Al4AsP3 (Pm): finding the biaxial strain in the (100) plane that gives the wanted strain normal to the plane

At what biaxial strain in the (100) plane does the strain normal to the plane of Al4AsP3 (Pm) reach −1.1 %, within 0.1 %? We answer this with GFN1-xTB calculations in tblite 0.8.0. Only a fixed set of settings can be run: -1.5, -0.75, +0.75 and +1.5 %.

Our first setting is −0.75 %. It gives 0.6 %.

The last value was too high. Since a crystal that is stretched in a plane usually gets thinner across it, the right move is toward +1.5 %. The result there is −1.1 %. Good, that is within the tolerance. No more runs are needed.